Question: at which biaxial strain in its plane does the ionisation energy of GeSnBi4Te8 (single layer) reach 5.123 eV, within 0.010 eV? Calculations with PBE in CP2K 2026.2 answer it. Settings are limited to 0, +1.2, +2.4 and +3.6 %.

First run at 0 %: 5.035 eV. The opening run took the outermost setting and fell short of the target. This leaves a single direction open. Moving to +2.4 % gives 5.200 eV. The linear estimate from the last two runs is about +1.3 %, so the next run is at +1.2 %, the nearest setting: 5.120 eV. This is within tolerance of the target, so the search ends.